The question is which of 11 crystals of the WC type has a lattice parameter a of 3.860 Å, within 0.020 Å. The lattice parameter a is calculated one candidate at a time with PBE+rVV10L in VASP 6.6.1. Below, the candidates are listed with their known mean atomic mass.

| candidate | mean atomic mass (u) |
|---|---|
| InNi | 86.76 |
| InAg | 111.34 |
| WP | 107.41 |
| InCu | 89.18 |
| InAu | 155.89 |
| LiRh | 54.92 |
| NbC | 52.46 |
| NbP | 61.94 |
| VC | 31.48 |
| WC | 97.93 |
| MoC | 53.98 |

Earlier results for crystals of the WC type show that those with a higher mean atomic mass mostly have a larger lattice parameter a. This trend guides the choice of candidates.

The search begins with VC, which gives a lattice parameter a of 2.833 Å. This is too low. A crystal with a higher mean atomic mass is next: InAu, with 155.89 u. It gives 3.873 Å. This is the crystal that was looked for. No further candidates need to be checked.